## Screening crystals of space group Immm for a target longitudinal speed of sound

To find which of 11 crystals of space group Immm came to a longitudinal speed of sound of 8.4 km/s, within 0.2 km/s, candidates were calculated singly in UPET with PET-MAD-S 1.6. Each candidate's mean atomic mass had been known before the search and is given here.

```
candidate  mean atomic mass (u)
Nb2VC3                     45.5
InAs                       94.9
Rb2CdI3Cl                  99.9
MgHfB4                     41.0
TiRu3                      87.8
Y2Sc3N5                    38.3
HfTa2C3                    96.1
AlIn2N3                    49.8
HfTi2N3                    52.7
Zr4Hf3N7                   71.3
Sc3In2N5                   43.5
```

For crystals of space group Immm, earlier results indicated that the longitudinal speed of sound was mostly lower where the mean atomic mass was higher. This rule guided the search. First, Sc3In2N5 was taken, giving a longitudinal speed of sound of 7.7 km/s. To raise the value, Y2Sc3N5 was calculated next, its mean atomic mass being 38.3 u and thus lower. The result was 8.4 km/s. This crystal matched the target of 8.4 km/s, and the search was ended after two runs.